For AlP (zinc blende), the question is which thickness of a film with (110) faces yields an electron affinity of 4.259 eV, within 0.005 eV. The answer is sought through HSE06@PBE calculations performed with GPAW. The crystal structures had been relaxed beforehand with PBEsol. Calculations are available only at the following settings: 3.9, 7.7, 11.6 and 15.5 Å.

Starting at 15.5 Å, the value obtained is 4.273 eV. An extreme setting was used for the first run, and the resulting value exceeded the target. The remaining settings all lie on one side of it. Of these, 7.7 Å came next and gave 4.161 eV. Between 7.7 Å and 15.5 Å the target must be crossed, and 11.6 Å is therefore taken next. It returns 4.261 eV. This meets the target within the tolerance. The search concludes after three runs.

Table of all runs, listed in the order of execution:

| thickness (Å) | electron affinity (eV) |
|---|---|
| 15.5 | 4.273 |
| 7.7 | 4.161 |
| 11.6 | 4.261 |